Calculations with PBEsol in the unnamed code determine the strain along [11-20] under uniaxial stress at which the volume per atom of Ge2SnTe3 (P-3m1) comes to 28.011 Å³, within 0.030 Å³. Settings other than 0, +1.5, +3 and +4.5 % are not available.

Starting at +1.5 % gives 27.612 Å³.

The current value is too low. It is known that stretching a crystal usually gives it more volume, so the search moves to +3 % and obtains 27.805 Å³.

A straight line through the last two runs reaches the target at about +4.6 %. The nearest available setting, +4.5 %, gives 28.000 Å³.

The result is within the tolerance, so the search stops here, after three runs.